For MgZnSe2 (P-6m2), which strain along [0001] under uniaxial stress brings the maximum zone-centre phonon frequency without LO shift to 338.32 cm⁻¹, within 0.50 cm⁻¹? We calculate it with LDA, using SIESTA 5.4.2. The available runs are at 0, +1, +2 and +3 % only.

The first run, at 0 %, gives 327.82 cm⁻¹. The first run used a setting at the end of the range. Its result was too low. Only settings on one side remain. The next run uses +2 %. It gives 335.48 cm⁻¹. From the last two runs, a straight line gives about +2.7 %. Closest available is +3 %, which gives 338.27 cm⁻¹. The search ends at +3 % with 338.27 cm⁻¹, after three runs.